For SiC (zinc blende) I looked for the share of Si replaced by Ge that gives an electronic permittivity of 7.8, accepting a deviation of up to 0.1. The calculations were done with PBE in Quantum ESPRESSO. The settings open to me are 0, 25, 50, 75 and 100 %. Nothing in between can be run.

At 25 % the result is 7.3.
Too low. A single run gives no direction, so I added a run at 50 % and got 7.6.
A straight line through the last two runs reaches the target at about 67 %. The nearest available setting is 75 %, which gives 7.8.
This is close enough to the target of 7.8, and the search ends after three runs.